Using GPAW with HSE06@PBE, we search for the biaxial strain in the (111) plane at which the band gap of MgO (rock salt) equals 6.1 eV, allowing 0.1 eV. Before the calculations, the structures were relaxed using PBEsol. Runs can be performed at 0, +1.5, +3 and +4.5 %, but not at any intermediate setting.

The first calculation, at 0 %, yields 6.5 eV.

A value that is too high at an end setting leaves only one direction open. Moving that way, we try +3 % next and find 5.8 eV.

A linear estimate from the last two results points to about +1.7 %, so we run at +1.5 % and obtain 6.2 eV.

This is within the tolerance, so the search ends here after three runs.

Here is the full list of runs, in the same order as they were made.

```json
[
  {"strain (%)": 0, "band gap (eV)": 6.5},
  {"strain (%)": 3, "band gap (eV)": 5.8},
  {"strain (%)": 1.5, "band gap (eV)": 6.2}
]
```